Using PET-OMAD-S in UPET, we search for the biaxial strain in the (001) plane that gives In4Se3 (Pnnm) a mean nearest-neighbour distance of 2.7252 Å, within a tolerance of 0.0007 Å. Only the settings 0, +1.2, +2.4 and +3.6 % can actually be computed here.

A first run at +2.4 % comes out at 2.7302 Å. The current value is too high. From physics, stretching a crystal usually moves its atoms apart, so the search moves on to 0 %. The result is 2.7206 Å. A linear estimate from the last two points puts the target near +1.2 %, so we run at +1.2 %, the closest setting, and get 2.7255 Å. This is within the tolerance, and no further runs are needed.